# Identifying a crystal with a set band gap among crystals that contain cadmium

The aim is a band gap of 0.360 eV (within 0.080 eV) among 10 crystals that contain cadmium. PBEsol calculations in CP2K 2026.2 treat one candidate at a time. All structures had previously been relaxed at the PBE level. Known values of mean atomic mass for all candidates are given in the following table.

| candidate | structure | mean atomic mass (u) |
|---|---|---|
| Cd6Te5Se | P31m | 116 |
| Ga2CdS4 | I-4 | 54 |
| CdHgAsF | R3m | 102 |
| Cd6TeSe2S3 | P3m1 | 88 |
| MgCd2Se3 | P6_3mc | 81 |
| ZnCdPbO4 | Pmma | 64 |
| ZnCdSiO4 | Pmma | 39 |
| AlGaCdS4 | P2 | 48 |
| Cd2Pt10AsP | I4/mmm | 163 |
| Cd2PdPt | C2/m | 132 |

For crystals that contain cadmium, earlier results show that a higher mean atomic mass mostly goes with a smaller band gap. This trend guides the choice of the next candidate.

1. Starting with Cd2PdPt yields 0.000 eV.
2. A lower mean atomic mass is needed, and Cd6Te5Se (116 u) is calculated next, returning 0.382 eV.

With this, the crystal sought is found after two runs.